Which of 14 films with (10-10) faces that contain oxygen has a band gap of 1.69 eV, within 0.08 eV? Candidates are calculated one at a time, using r2SCAN in the unnamed code. Each candidate has a mean nearest-neighbour distance from earlier calculations. These are listed below.

| candidate | crystal structure | film | mean nearest-neighbour distance (Å) |
|---|---|---|---|
| ZnO(10-10) | wurtzite | 14.2 Å | 1.9267 |
| CrAg2O2(10-10) | P-3m1 | 7.6 Å | 2.0416 |
| Cr2CuAg3O4(10-10) | – | 10 Å, Cu at the surface | 2.0127 |
| MgZnO2(10-10) | R-3m | 3.5 Å | 1.9717 |
| AlCuO2(10-10) | P6_3/mmc | 12.3 Å | 1.8547 |
| AlInCu2O4(10-10) | P-3m1 | 5.3 Å | 1.8663 |
| NaCr2Ag3O4(10-10) | – | 10 Å, Na at the surface | 2.0350 |
| Ti6NO(10-10) | P-31c | 8.9 Å | 2.0409 |
| Cr2Ag3AuO4(10-10) | – | 10 Å, Au at the surface | 2.0393 |
| Ta2NbO6(10-10) | P-3m1 | 9.4 Å | 1.9845 |
| CdO(10-10) | wurtzite | 9.4 Å | 2.1305 |
| MgZn3Cd2O6(10-10) | P31m | 15.3 Å | 1.9733 |
| ZrGe2O6(10-10) | P-31m | 12.7 Å | 1.8614 |
| AlAgO2(10-10) | P6_3/mmc | 12.5 Å | 1.9404 |

For films with (10-10) faces that contain oxygen, mean nearest-neighbour distance and band gap tend to move in opposite directions. Earlier results show a larger mean nearest-neighbour distance mostly paired with a smaller band gap. This steers the choice. The first candidate is ZnO(10-10). Its band gap comes out at 1.22 eV. The result falls short of the target. So the search moves to a smaller mean nearest-neighbour distance, picking AlInCu2O4(10-10) (1.8663 Å). The result is 0.88 eV. Against expectation, AlInCu2O4(10-10) moved the result away from the target. The mean nearest-neighbour distance does not explain everything. Since the value is below the target, the search moves to a crystal with a smaller mean nearest-neighbour distance, namely AlCuO2(10-10) (1.8547 Å), which gives 1.74 eV. The result matches 1.69 eV. This crystal is the answer.